Tuning the density of Al2Ga3InN6 (Cm) by strain along [100] under uniaxial stress

For Al2Ga3InN6 (Cm), the question is which strain along [100] under uniaxial stress gives a density of 5.52 g/cm³, with a tolerance of 0.01 g/cm³. The runs use PBEsol in VASP. Calculations are available only at -2, -1, 0, +1 and +2 %.

At 0 %, the first calculation gives 5.47 g/cm³. So far the value is too low. It is known that stretching a crystal usually lowers its density, and this points to -2 % as the next setting. The calculation there gives 5.52 g/cm³. This meets the target of 5.52 g/cm³ within the tolerance, which ends the search.